**Matching a wanted density within a set of crystals that contain phosphorus**

We want to find, among 12 crystals that contain phosphorus, a crystal whose density is 7.5 g/cm³, allowing 0.2 g/cm³. The density is calculated for one candidate after another with optB88-vdW in SIESTA.

The mean atomic mass is already known for each candidate, as listed below.

```
candidate    structure  mean atomic mass (u)
MnPS3             C2/m                 36.42
GaP               Fmm2                 50.35
CrPI             P-6m2                 69.96
B2PN             P-4m2                 16.65
Au2PTe3I2           Pm                132.69
GaInP2             R3m                 61.62
GaP        zinc blende                 50.35
In4AsP3           Amm2                 78.39
TaReMoP3          Amm2                 92.67
CdPbP2           I-42d                 95.39
Ga2PN            P-6m2                 46.11
AuP2I             Pmma                 96.45
```

In earlier results for crystals that contain phosphorus, the mean atomic mass and the density mostly rise together: a higher mean atomic mass tends to come with a higher density. This informs which candidate we take.

The search begins with CrPI, whose density turns out to be 4.5 g/cm³.

Since the value is too low, we pick a candidate with a higher mean atomic mass. That is Au2PTe3I2, at 132.69 u, which yields 7.4 g/cm³.

With this crystal the target of 7.5 g/cm³ is met, and the search ends after two runs.